## Tuning the volume per atom of IrO2 (rutile) by pressure

At which pressure does IrO2 (rutile) have a volume per atom of 10.05 Å³, within 0.02 Å³? This is determined with LDA calculations in Quantum ESPRESSO. The answer must come from runs at 0, 3, 6, 9 and 12 GPa, since these are the only settings that can be computed.

The first run, at 3 GPa, gives 10.23 Å³. The current value is too high, and pressure lowers the volume per atom. The search therefore moves to 6 GPa. The result there is 10.14 Å³. A linear estimate from the last two runs puts the target at about 9.0 GPa. The run at 9 GPa, the closest setting, gives 10.05 Å³. This is close enough to 10.05 Å³. The search is complete.